Dependence of the density of MoTeS (R3m) on biaxial strain in the (0001) plane

At which biaxial strain in the (0001) plane does MoTeS (R3m) attain a density of 7.053 g/cm³, to within 0.020 g/cm³? This was determined from PBE+D3(BJ) calculations performed with the unnamed code. Calculations are available only at the following settings: -1.2, 0, +1.2 and +2.4 %.

The first setting, 0 %, gives a value of 6.942 g/cm³. Because stretching a crystal usually lowers its density, a value that is too low indicates on which side the target lies. The next run was therefore made at -1.2 % and yielded 7.057 g/cm³. With the target of 7.053 g/cm³ reproduced within the tolerance, the search is complete. By interpolation, the setting that would give exactly 7.053 g/cm³ is estimated at about -1.16 %.